At which biaxial strain in the (001) plane does the volume per atom of AlB2N3 (I-4m2) reach 7.34 Å³, within 0.02 Å³? This was determined by MS2 calculations in VASP. Only the following settings can be computed: -1.6, -0.8, 0, +0.8 and +1.6 %.

The search begins at 0 %, where the result is 7.24 Å³. So far the value is too low. It is known that stretching a crystal usually gives it more volume. The search therefore continues with +1.6 %, and the result is 7.41 Å³. Fitting a straight line to the two most recent points suggests about +0.94 %. The closest setting that can be used is +0.8 %, where the result is 7.33 Å³. This agrees with the target of 7.34 Å³ within the tolerance, and the search ends after three runs.